**Tuning the volume per atom of MnCo (R-3m) by strain along [11-20] under uniaxial stress**

For MnCo (R-3m), the strain along [11-20] under uniaxial stress is sought that gives a volume per atom of 10.47 Å³ to within 0.01 Å³. Each setting is evaluated with PBE in the unnamed code. Runs can be carried out at -2, -1, 0, +1 and +2 %, and at no other settings.

Starting at 0 %, the calculation returns 10.52 Å³. Given that stretching a crystal usually gives it more volume, and that the present value is too high, the setting -2 % follows. Its result is 10.41 Å³. According to a linear estimate from the last two runs, the target lies at about -0.9 %. A run at the nearest available setting, -1 %, gives 10.47 Å³. Since the target of 10.47 Å³ is met within the tolerance, the search stops here.